We want the biaxial strain in the (001) plane at which PdPtSiGe (Pm) has a mean nearest-neighbour distance of 2.4949 Å, to within 0.0004 Å, and we find it with PBE calculations in CP2K 2026.2. Runs are possible at 0, +0.5, +1 and +1.5 %, and at no other settings.

A first calculation at 0 % yields 2.4892 Å. The value so far is too low. Since stretching a crystal usually moves its atoms apart, the next setting to try is +0.5 %, which gives 2.4921 Å. The linear estimate from the last two runs is about +0.98 %. The nearest setting to that is +1 %, and the run there gives 2.4948 Å. That is within the tolerance, so the search ends here after three runs.

All of the runs mentioned so far are collected below, in the order they were done.

```json
[
  {"strain (%)": 0, "mean nearest-neighbour distance (Å)": 2.4892},
  {"strain (%)": 0.5, "mean nearest-neighbour distance (Å)": 2.4921},
  {"strain (%)": 1, "mean nearest-neighbour distance (Å)": 2.4948}
]
```